## Value of strain along [001] under uniaxial stress giving a required volume per atom for SnSiO4 (I-4)

The volume per atom of SnSiO4 (I-4) is to reach 18.36 Å³, within 0.01 Å³, by choice of the strain along [001] under uniaxial stress. Runs use PET-OMat-S in UPET. The settings open to calculation are -3.6, -2.4, -1.2 and 0 %, and no others.

A first run at −3.6 % yields 18.29 Å³. So far the result is too low, and because stretching a crystal usually gives it more volume, the search moves to −2.4 %: 18.36 Å³. That is close enough to the target, so the search stops here.